### Candidate search for a given volume per atom among crystals that contain chromium

Which of 14 crystals that contain chromium has a volume per atom of 19.696 Å³, within 0.300 Å³? The volume per atom is calculated with rev-vdW-DF2 in VASP 6.6.1 for one candidate at a time.

Known mean atomic mass for all candidates:

| candidate | mean atomic mass (u) |
|---|---|
| CrBr2 (P-1) | 70.60 |
| Cr4S3Cl4O (Pmm2) | 38.50 |
| NbCrSe2S2 (P2/m) | 61.16 |
| CrWO6 (P2_1/m) | 41.48 |
| CrWSb2Cl2 (P-6m2) | 91.71 |
| CrPtTe4 (P2/m) | 126.25 |
| CrPtS4 (P2/m) | 62.55 |
| Cr2SBr2O (Pmm2) | 51.98 |
| CrPtSe4 (P2/m) | 93.83 |
| TiCrS4 (P2/m) | 38.02 |
| CrS2 (Fd-3m) | 38.71 |
| MnCrCl6 (R3) | 39.95 |
| VCrAs2Cl2 (P-6m2) | 53.95 |
| Cr2TeSe (P4mm) | 77.64 |

Earlier results for crystals that contain chromium show that those with a higher mean atomic mass mostly have a larger volume per atom. This guides the choice of candidates.

First candidate: VCrAs2Cl2. Its volume per atom is 17.892 Å³. The value is too low. CrBr2, with a higher mean atomic mass of 70.60 u, comes next and gives 26.139 Å³. Linear estimate: target at mean atomic mass ≈ 57.59 u. The closest remaining candidate, NbCrSe2S2 at 61.16 u, gives 19.539 Å³. This crystal matches the target of 19.696 Å³. The search ends after three runs.